Find the share of Sb replaced by As for which the lattice parameter a of GaInSb2 (R3m) equals 7.522 Å, within 0.030 Å. The calculations use PET-MAD-S 1.6 and run in UPET 0.3.1. A calculation is possible at 0, 12.5, 50, 75 and 100 %, but at no other setting.

The first setting is 100 %. The value there is 7.213 Å.
Step 2. The value from the first run is too low. That run used an end setting, so all remaining settings lie on one side of it. We take 75 % next. The result is 7.360 Å.
A linear estimate from the last two runs gives about 47 %. The nearest available setting is 50 %. There we get 7.508 Å.
The target of 7.522 Å is reached within the tolerance. The search ends after three runs.